# The maximum zone-centre phonon frequency without LO shift of crystals that contain strontium: finding a match to a target

Which of 13 crystals that contain strontium has a maximum zone-centre phonon frequency without LO shift of 221.4 cm⁻¹, within 20.0 cm⁻¹? The maximum zone-centre phonon frequency without LO shift is calculated with PET-OMat-S in UPET 0.3.1, one candidate at a time.

The table lists the volume per atom of each candidate from earlier calculations.

| candidate | volume per atom (Å³) |
|---|---|
| SrZrTe3 (P6_3/mmc) | 33.788 |
| BaSrHf2Au4Bi4 (R3m) | 29.756 |
| Sr2MgMoO6 (I4/m) | 12.682 |
| SrVAs2 (I4/mmm) | 22.008 |
| SrFePt (Imma) | 19.521 |
| SrTiBi2O6 (R32) | 16.820 |
| SrGaCuP2 (I-4m2) | 19.482 |
| Sr3Hf3In2C2 (P-4m2) | 23.609 |
| SrZrGa4Pd4 (P4mm) | 18.964 |
| SrAg2Se2 (P-3m1) | 25.318 |
| SrAuAs (P6_3/mmc) | 25.505 |
| SrCaMg4Sb4 (P2/m) | 29.849 |
| SrCaAl7Ge (P4mm) | 21.624 |

Among crystals that contain strontium, a larger volume per atom mostly goes with lower values of maximum zone-centre phonon frequency without LO shift, according to earlier results. The search uses this.

Calculated first, SrGaCuP2 gives 291.7 cm⁻¹. This is more than the target, which points toward a larger volume per atom. SrVAs2, with 22.008 Å³, gives 293.9 cm⁻¹. Against the rule of thumb, SrVAs2 moved the result away from the target. The volume per atom alone does not decide, and the search continues. We are above the target. We pick a crystal with a larger volume per atom. That is Sr3Hf3In2C2, with 23.609 Å³, and it gives 587.9 cm⁻¹. Sr3Hf3In2C2 does not follow the rule of thumb: its result is further from the target. Other factors besides the volume per atom play a part, and the search continues. With the result too high, we chose SrCaMg4Sb4, whose volume per atom of 29.849 Å³ was larger. Its calculation gave 255.5 cm⁻¹. This is above the target. A candidate with a larger volume per atom should help, and SrZrTe3 has one, at 33.788 Å³. Its result is 223.2 cm⁻¹. That meets the target of 221.4 cm⁻¹, and the search stops after five runs.